Calculations with r2SCAN in the unnamed plane-wave code are made one candidate at a time, to find which of 10 crystals of two elements has a cohesive energy of 2.37 eV/atom, within 0.10 eV/atom.

Each candidate's volume per atom has been calculated before, and the values are listed below.

```
candidate            volume per atom (Å³)
Li2O (antifluorite)                   8.0
Ta2H (C222)                          12.9
SiS2 (Ibam)                          26.5
HfO2 (Pca2_1)                        11.1
NiO2 (R-3m)                          10.3
ZnS (P6_3mc)                         19.6
InN (zinc blende)                    15.6
Ti3Al (P6_3/mmc)                     16.6
Mo2N (I4_1/amd)                      12.0
BiTe (R-3m)                          33.3
```

A useful pattern holds for crystals of two elements in earlier results: a larger volume per atom mostly comes with a lower cohesive energy.

To begin, Mo2N is calculated. Its cohesive energy is 5.67 eV/atom. Too high, then. Next is SiS2, whose volume per atom of 26.5 Å³ is larger, and it yields 4.28 eV/atom. Above the target, then. Next in line is BiTe, chosen for its larger volume per atom of 33.3 Å³, and it gives 2.33 eV/atom. That matches the target of 2.37 eV/atom, so this crystal is the one sought.